**Which of the crystals that contain tantalum has the refractive index at 589 nm with excitons we want**

We're looking among 11 crystals that contain tantalum for one with a refractive index at 589 nm with excitons of 2.43, to within 0.02. We work through them one by one, using G0W0+BSE in VASP. The geometries come from an earlier relaxation with r2SCAN. What we do know up front is the mean atomic mass of every candidate:

| candidate | structure | mean atomic mass (u) |
|---|---|---|
| Ta3NbO10 | Cm | 56.8 |
| MgTa2O6 | C2/m | 53.6 |
| Mg2TaAlO6 | Fm-3m | 35.3 |
| Ba2ScTaO6 | Fm-3m | 59.7 |
| BaCaScTaO6 | F-43m | 49.9 |
| Ta3NbO10 | P1 | 56.8 |
| Sr2TaAlO6 | Fm-3m | 47.9 |
| K2TaNbO6 | Cm | 44.8 |
| LiTaO3 | R3c | 47.2 |
| ScTaPb2O6 | Pmm2 | 73.6 |
| Ca2ScTaO6 | Fm-3m | 40.2 |

Here's a helpful pattern: among crystals that contain tantalum, the mean atomic mass and the refractive index at 589 nm with excitons tend to rise together. A higher mean atomic mass mostly means a higher refractive index at 589 nm with excitons. Starting with LiTaO3, the result is 2.26. Too low. Next is Ta3NbO10 (Cm), whose mean atomic mass is higher at 56.8 u, and it gives 2.43. That's within the tolerance of the target, so we have found our crystal.